Matching the maximum zone-centre phonon frequency without LO shift of GaInSeS (P-6m2) to a target by changing the strain along [1-100] under uniaxial stress

Calculations with PBE+D3(BJ) in GPAW are used to find at which strain along [1-100] under uniaxial stress the maximum zone-centre phonon frequency without LO shift of GaInSeS (P-6m2) comes to 330.71 cm⁻¹, within 0.60 cm⁻¹. Runs are possible only at -3, -2, -1 and 0 %.

The first run, at -1 %, gives 329.48 cm⁻¹. This is too low. One run does not show which way to go, so a second run is made at -3 %. It gives 335.34 cm⁻¹. The results at -3 % and -1 % bracket the target. We run at -2 % and get 332.40 cm⁻¹. -2 % and -1 % are neighbours, and the target of 330.71 cm⁻¹ falls between their results. Neither is within the tolerance. No setting meets the target. The nearest result is 329.48 cm⁻¹, from -1 %. Linear interpolation puts the target at about -1.4 %.